Matching a wanted elastic constant C13 within crystals of space group I-4m2

We search 9 crystals of space group I-4m2 for an elastic constant C13 of 146.82 GPa, within 5.00 GPa. Each candidate is calculated in turn with PET-OMat-S in UPET.

The following table lists the mean nearest-neighbour distance of the candidates. All values come from earlier calculations.

| candidate | mean nearest-neighbour distance (Å) |
|---|---|
| CoNi2Cu | 2.48 |
| FeCo2Ni | 2.50 |
| In5Sb3As2 | 2.77 |
| In2BSb2As | 2.53 |
| Al6GaSb7 | 2.70 |
| Ta2Nb2CN2 | 2.19 |
| LaCoAgGe2 | 2.69 |
| Si2Ge3Sn | 2.48 |
| CoRuB2 | 1.98 |

The choice follows a trend seen in earlier results for crystals of space group I-4m2. Those with a larger mean nearest-neighbour distance mostly have a lower elastic constant C13.

For Si2Ge3Sn, the first candidate, the elastic constant C13 is 41.26 GPa. The value falls short of the target. A smaller mean nearest-neighbour distance is called for. Ta2Nb2CN2 has 2.19 Å and gives 147.56 GPa. This crystal meets the target of 146.82 GPa. No more candidates need testing.